What biaxial strain in the (001) plane brings the minimum direct gap of Re3S4Cl (P-1) to a target value

Here the goal is a minimum direct gap of 1.162 eV for Re3S4Cl (P-1), within 0.006 eV, and the setting to vary is biaxial strain in the (001) plane. All runs use LDA in SIESTA 5.4.2. For the structures themselves, a prior relaxation with PBE+D3(BJ) was used. Runs were only possible at -3, -1.5, 0, +1.5 and +3 %, so the answer is limited to those points.

First try: 0 %, which gives 1.177 eV.

Since the value is too high and a single point gives no direction, I tried +1.5 % next, which gives 1.193 eV.

From a linear estimate through the last two runs, the target should be near −1.4 %. The closest available setting, −1.5 %, gives 1.149 eV.

No setting hits the target. The target of 1.162 eV lies between the results for −1.5 % and 0 %, two neighbouring settings, but neither is within tolerance. The closest is −1.5 % at 1.149 eV, and a straight line between the two results reaches the target at about −0.8 %.